Among 14 films with (100) faces that contain tellurium, one with an electron affinity of 3.433 eV to within 0.070 eV was sought. Candidates were calculated one at a time with PBEsol in VASP 6.6.1. For reference, the table below lists the band gap of all candidates, taken from earlier calculations.

```json
[
  {"candidate": "MgTe3(100)", "crystal structure": "P-42_1m", "film": "3.9 Å", "band gap (eV)": 0.91},
  {"candidate": "Mg4HgTe5(100)", "crystal structure": "I-4", "film": "5.1 Å", "band gap (eV)": 1.92},
  {"candidate": "Zn3Te2Se(100)", "crystal structure": "Imm2", "film": "8.4 Å", "band gap (eV)": 1.85},
  {"candidate": "BaLiTeF(100)", "crystal structure": "P4/nmm", "film": "6.7 Å", "band gap (eV)": 1.65},
  {"candidate": "Te8Se(100)", "crystal structure": "C2", "film": "14.8 Å", "band gap (eV)": 0.51},
  {"candidate": "Mg2Zn3Te5(100)", "crystal structure": "Imm2", "film": "4.4 Å", "band gap (eV)": 2.56},
  {"candidate": "Tl2FeGeTe4(100)", "crystal structure": "I-42m", "film": "12.3 Å", "band gap (eV)": 0.15},
  {"candidate": "SnPb3Te2Se2(100)", "crystal structure": "C2/m", "film": "14.4 Å", "band gap (eV)": 0.31},
  {"candidate": "Cd2Hg3Te3Se2(100)", "crystal structure": "Imm2", "film": "9.0 Å", "band gap (eV)": 0.73},
  {"candidate": "Zn2TeSe(100)", "crystal structure": "Pmn2_1", "film": "4.1 Å", "band gap (eV)": 2.74},
  {"candidate": "GaIn3Te4(100)", "crystal structure": "I-42m", "film": "4.1 Å", "band gap (eV)": 0.47},
  {"candidate": "TeSe5(100)", "crystal structure": "C2", "film": "5.3 Å", "band gap (eV)": 0.44},
  {"candidate": "IrSbTe(100)", "crystal structure": "Pca2_1", "film": "6.4 Å", "band gap (eV)": 0.44},
  {"candidate": "MgZn2Te3(100)", "crystal structure": "–", "film": "11 Å, Te at the surface", "band gap (eV)": 1.92}
]
```

The choice of candidates was guided by earlier results for films with (100) faces that contain tellurium, in which those with a larger band gap mostly show a smaller electron affinity.

1. The search opens with Cd2Hg3Te3Se2(100), whose electron affinity comes out at 4.361 eV.
2. Too high. A crystal with a larger band gap is chosen, Zn3Te2Se(100) (1.85 eV), and gives 3.502 eV.

This crystal is therefore the one sought, and the search ends here.